Among 10 crystals that contain arsenic, one with a shear modulus of 29 GPa is sought. The tolerance is 1 GPa. Candidates are calculated one after the other with PBEsol in the unnamed plane-wave code.

For each candidate, the mean nearest-neighbour distance is known from previous calculations. The table collects these values.

```
candidate      structure  mean nearest-neighbour distance (Å)
Zn3In3As2PTe3         Cm                                 2.49
Al2Ga4As5P          C222                                 2.42
Al10GaInAs12        Amm2                                 2.46
Al3SbAs2           I-4m2                                 2.51
Ba2Ca3As2O2       I4/mmm                                 2.68
Al3GaInAs5           R3m                                 2.47
Ga7Sb2As2P3          R3m                                 2.43
SrNiAgAs2          I-4m2                                 2.67
CdSnAs2            I-42d                                 2.63
Ga7AsP6               Cm                                 2.36
```

The candidates are crystals that contain arsenic. For such crystals that contain arsenic, earlier results link a larger mean nearest-neighbour distance with a lower shear modulus in most cases. The choice relies on this link. The search starts with Ga7AsP6. The result is 52 GPa. That is too high. The next candidate has a larger mean nearest-neighbour distance. It is SrNiAgAs2, with a mean nearest-neighbour distance of 2.67 Å. It gives 30 GPa. That is the crystal looked for. No further candidates are needed.